We want the biaxial strain in the (001) plane at which the maximum zone-centre phonon frequency without LO shift of Sr2ZnN2 (I4/mmm) comes to 676 cm⁻¹, give or take 1 cm⁻¹. Calculations with PET-MAD-S 1.6 in UPET 0.3.1 should tell us. The settings available for runs are -1, 0, +1 and +2 %, and only those.

First up is 0 %, giving 679 cm⁻¹. Too high so far. One run is not enough to know which way to go, so a second one at +1 % follows, giving 681 cm⁻¹. A straight line through the last two runs reaches the target at about -1.5 %. The nearest available setting is -1 %, which gives 676 cm⁻¹. Good enough: it is inside the tolerance band around 676 cm⁻¹, so no further runs are needed.